**Screening of crystals that contain indium for a given formation energy**

Among 11 crystals that contain indium, we searched for one with a formation energy of −0.246 eV/atom to within 0.020 eV/atom. Each candidate was calculated in turn with PBEsol as implemented in the unnamed code. The table below gives the known mean atomic mass for each candidate.

| candidate | mean atomic mass (u) |
|---|---|
| InNiPdSb (Pmn2_1) | 100 |
| Al3InAs2P2 (C2) | 51 |
| GaInN2 (P-4m2) | 53 |
| AlIn3Au2Sb6 (C222) | 125 |
| Al2Ga5InN8 (P-42m) | 39 |
| InAu2Sn (P-6m2) | 157 |
| AlIn (R-3m) | 71 |
| InCu2Ag (F-43m) | 87 |
| AlGaInP3 (Imm2) | 51 |
| MnInCu4 (P6_3mc) | 71 |
| In2CuAgS4 (I-4) | 66 |

The search is guided by a trend seen in earlier results for crystals that contain indium. In these, a higher mean atomic mass is mostly accompanied by a higher formation energy. The first calculation, for MnInCu4, gave 0.064 eV/atom. Since the value was above the target, we chose a crystal with a lower mean atomic mass. The choice was Al2Ga5InN8, at 39 u, which gave −0.702 eV/atom. A straight line through the last two results puts the target at a mean atomic mass of about 58 u. Of the remaining candidates, GaInN2 comes nearest, at 53 u, and it gave −0.238 eV/atom. It is therefore the crystal that was looked for. The search required three runs.